## Selecting a crystal from crystals of three elements by its density

Which of 10 crystals of three elements has a density of 5.064 g/cm³, to within 0.200 g/cm³? To answer this, the density is calculated candidate by candidate with MACE-MPA-0, using MACE.

For every candidate the mean atomic mass is known in advance, and it is given in the table below.

| candidate | mean atomic mass (u) |
|---|---|
| B4P3N (Pm-3m) | 18.77 |
| Sn5Se3S2 (C2/m) | 89.46 |
| TaNbP2 (C2/m) | 83.95 |
| Al3Ga5N8 (Cm) | 33.85 |
| CsMnP (P4/nmm) | 72.94 |
| TaNbO5 (P2_1/m) | 50.55 |
| Pb3Te2Se (P-3m1) | 159.30 |
| Co3Cu2Pt3 (R3m) | 111.14 |
| SnPb4Se5 (I4/mmm) | 134.24 |
| Sc2InN3 (Pmmm) | 41.13 |

The choice of candidate follows a trend seen in earlier results for crystals of three elements: where the mean atomic mass is higher, the density is mostly higher as well.

The calculation for Sc2InN3, the first candidate, yields 5.710 g/cm³.

The result is above the target, so we continue with Al3Ga5N8, a candidate with a lower mean atomic mass (33.85 u), and obtain 4.969 g/cm³.

Since the value falls inside the tolerance, the search ends here with this crystal as the one sought.